## Matching a set electronic permittivity within crystals of space group Cmmm

Using PBE in VASP, the electronic permittivity is calculated candidate by candidate until one of the 10 crystals of space group Cmmm comes within 0.200 of 4.180.

Listed below is the band gap of the candidates, as found in earlier calculations.

```
candidate  band gap (eV)
HfTiO4             2.059
ZrSnO4             2.011
HfSnO4             2.152
TiSnO4             1.609
Ba2Cl2O            2.925
ZrTiO4             2.071
CaMgF4             6.670
KLiTa2O6           2.201
Ba4SnPbO8          1.635
MgZnF4             4.799
```

Among crystals of space group Cmmm, a larger band gap has mostly gone with a lower electronic permittivity in earlier results, and the search uses this as a guide.

For TiSnO4, the first candidate, the result is 5.855. With the result too high, KLiTa2O6 follows, having a larger band gap of 2.201 eV. It gives 5.375. Too high. The search turns to MgZnF4, whose band gap of 4.799 eV is larger, and finds 2.218. A straight line through the last two results puts the target at a band gap of about 3.184 eV. Of the remaining candidates, Ba2Cl2O comes nearest (2.925 eV), and it gives 3.380. The search closes here with no crystal found, after four runs. Expected range for band gap, from the results and the search rule: 2.201 eV to 2.925 eV. No candidate that is still untried lies within it. Closest result: 3.380, for Ba2Cl2O.